# Setting the mean nearest-neighbour distance of CoNi2Si2Ge (Pm) through the biaxial strain in the (001) plane

The aim here is to find the biaxial strain in the (001) plane at which CoNi2Si2Ge (Pm) has a mean nearest-neighbour distance of 2.367 Å, within 0.002 Å, using PET-OMat-S calculations in UPET. No intermediate settings are available, as runs are limited to -1.5, 0, +1.5 and +3 %.

We start at +3 %, which gives 2.371 Å. Because stretching a crystal usually moves its atoms apart and the current value is too high, the workflow selects 0 % as the next setting. It returns 2.351 Å. The target is enclosed by the results at 0 % and +3 %. An intermediate setting, +1.5 %, returns 2.367 Å. With this value inside the tolerance, the workflow finishes.